Among 15 crystals that contain indium, one with a band gap of 5.42 eV is wanted. Results within 0.20 eV count as a match. The band gap comes from mBJ calculations in VASP, done for one candidate after another. The atomic positions and cells were relaxed with PBEsol beforehand. The mean atomic mass is already known for every candidate. It is listed in the table below.

```
candidate        structure  mean atomic mass (u)
ScAl2InN4             P3m1                  33.7
AlIn3Sb4              P3m1                 107.3
Ga3In4As7               C2                  85.2
InN            zinc blende                  64.4
In4Te2SeS             Fmm2                 103.2
SrAlInO4               R3m                  41.9
GaInAs2               P3m1                  83.6
AlInCu2O4             P2/m                  41.6
InAlN2              Pmc2_1                  42.5
GaInO2                R-3m                  54.1
AlInSe3               R-3c                  75.7
Al3InAs2P2            Pmm2                  50.9
ScIn5N6                 Cm                  58.6
Sc2Al4GaInO12           P1                  28.7
AlInP2                 R3m                  50.9
```

Earlier results for crystals that contain indium show a trend. Those with a higher mean atomic mass mostly have a smaller band gap. We use this to guide the choice.

The search begins with ScIn5N6. Its band gap is 1.52 eV.

The result falls short of the target. The next crystal needs a lower mean atomic mass. Sc2Al4GaInO12 fits this with 28.7 u. Its result is 5.54 eV.

The target of 5.42 eV is met within the tolerance. The search over crystals took two runs.